# Searching crystals of four elements for a target Debye temperature

Among 9 crystals of four elements, we looked for a Debye temperature of 252.4 K, within 8.0 K. The Debye temperature was computed with r2SCAN in GPAW 26.7.0 for one candidate at a time. Earlier calculations provide the volume per atom for all candidates. The table lists them.

| candidate | volume per atom (Å³) |
|---|---|
| Zn2Hg2SeS3 (Pmm2) | 23.4 |
| Cd4TeSeS2 (Pm) | 28.3 |
| ZnCdHgTe3 (P3m1) | 32.9 |
| Zn2AlAgS4 (I-42m) | 20.3 |
| Zn2HgTe2S (P3m1) | 27.5 |
| ZnCu2SiS4 (I-4) | 18.0 |
| In2CdSnAs4 (I-42m) | 28.3 |
| SrGaGeH (P3m1) | 19.3 |
| Al3CuAs2S2 (P-4m2) | 20.6 |

Among crystals of four elements, a larger volume per atom mostly goes with a lower Debye temperature, according to earlier results. This trend guided the search.

1. The first calculation, for Cd4TeSeS2, gives 191.9 K.
2. The value is too low. The next candidate, Zn2Hg2SeS3, has a smaller volume per atom of 23.4 Å³ and gives 218.3 K.
3. The result falls short of the target. Al3CuAs2S2, with its smaller volume per atom of 20.6 Å³, gives 403.8 K.

The search ends here with no result. The volume per atom sought lies between 20.6 Å³ and 23.4 Å³, as follows from the computed values and the search rule. None of the uncomputed candidates falls in this window. The closest result remains that of Zn2Hg2SeS3, at 218.3 K, against a target of 252.4 K.